Which pressure gives CaSn2PbO6 (P4/mmm) a volume per atom of 12.80 Å³ within 0.06 Å³? Calculations with PBE in VASP answer this. The accessible settings are limited to 0, 4, 8, 12 and 16 GPa.

We start at 0 GPa and obtain 13.74 Å³.
The value so far is too high. Since pressure lowers the volume per atom, the next run uses 4 GPa, which gives 13.39 Å³.
A linear estimate from the last two points gives about 10.7 GPa. The closest setting available, 12 GPa, gives 12.82 Å³.
The tolerance is met, and the search concludes.